Target maximum zone-centre phonon frequency without LO shift across crystals of three elements

Among 14 crystals of three elements, one with a maximum zone-centre phonon frequency without LO shift of 232.31 cm⁻¹, within 10.00 cm⁻¹, is sought. Each candidate gets a separate rVV10 calculation in VASP 6.6.1.

The table lists the mean nearest-neighbour distance for each candidate, taken from earlier calculations.

```
candidate,structure,mean nearest-neighbour distance (Å)
BaSnO3,cubic perovskite,2.271
Tl4BiSb3,I4/mmm,3.368
TiTeS,P3m1,2.562
MgSc2Se4,R-3m,2.572
Pb3I5Br,P3m1,3.242
Al2SbAs,R3m,2.556
CdSnSe2,P4/mmm,2.974
GeSnS2,Pmn2_1,2.579
PtSnSe4,P-3m1,2.685
Sc2Ge2Te5,P-3m1,2.961
Ga4TeSe3,P3m1,2.527
CdPbSe2,P4/mmm,3.018
Zn2Al2Se5,P-3m1,2.486
ZrTiS4,P-3m1,2.522
```

For crystals of three elements, earlier results show mean nearest-neighbour distance and maximum zone-centre phonon frequency without LO shift mostly moving in opposite directions. A larger mean nearest-neighbour distance therefore points to a lower maximum zone-centre phonon frequency without LO shift.

Candidate one is Ga4TeSe3, at 281.09 cm⁻¹.

Since the result lies above the target, PtSnSe4 comes next, with a larger mean nearest-neighbour distance of 2.685 Å. Its value is 225.02 cm⁻¹.

After two runs, PtSnSe4 gives 225.02 cm⁻¹, meeting the target.